Which of these 8 crystals of the Cu3Au type reaches a bulk modulus of 50.5 GPa within 8.0 GPa? Running them in turn with rev-vdW-DF2 in CP2K 2026.2. Mean nearest-neighbour distance of the candidates, from earlier calculations:

| candidate | mean nearest-neighbour distance (Å) |
|---|---|
| LuPd3 | 2.8665 |
| Cu3Pt | 2.6353 |
| InIr3 | 2.8097 |
| LuMg3 | 3.2535 |
| Pd3Pb | 2.9089 |
| GaIr3 | 2.7326 |
| TaPd3 | 2.7927 |
| Ag3Pt | 2.8843 |

Earlier results on crystals of the Cu3Au type: as the mean nearest-neighbour distance rises, the bulk modulus mostly falls. A larger mean nearest-neighbour distance usually means a lower bulk modulus. This guides which candidate to try.

Ag3Pt first. Result: 130.8 GPa.

Too high. Next comes LuMg3, whose mean nearest-neighbour distance is larger at 3.2535 Å. Its result is 40.4 GPa.

Under target, so smaller mean nearest-neighbour distance next. Candidate Pd3Pb, mean nearest-neighbour distance 2.9089 Å. Result: 130.5 GPa.

End of search. Going by the results and the rule used, the mean nearest-neighbour distance we want is between 2.9089 Å and 3.2535 Å. No candidate left to try is in that window. Nearest so far: LuMg3 (40.4 GPa).